Using PBEsol in Quantum ESPRESSO 7.5, we searched for the biaxial strain in the (110) plane at which the volume per atom of GaAlAs2 (P-4m2) came to 23.478 Å³, within 0.070 Å³. Because runs were possible at -3, -1.5, 0, +1.5 and +3 % only, the search was restricted to this set of settings.

A first run was made at 0 %. It gave 22.798 Å³. At this point the value was too low. From physics, stretching a crystal usually gives it more volume. Following this, +1.5 % was run next and gave 23.145 Å³. From a straight line through the two most recent runs, the target lay at about +2.9 %. The next run was made at +3 %, the nearest available setting, and gave 23.483 Å³. This was within the tolerance of the target, so the search ended.